This part looks for the pressure that gives BaSrZr2O6 (P4/mmm) a lattice parameter c of 8.3528 Å, within 0.0090 Å. All runs use MACE-MPA-0+D3(BJ) in MACE 0.3.16. The settings we can compute are limited to 0, 3, 6 and 12 GPa.

To begin with, we calculate at 0 GPa and get 8.4064 Å.

The value so far is too high. Since pressure usually shortens the lattice parameters, the next setting to try is 3 GPa, which gave 8.3550 Å.

With that, the result is within the tolerance and the search is done.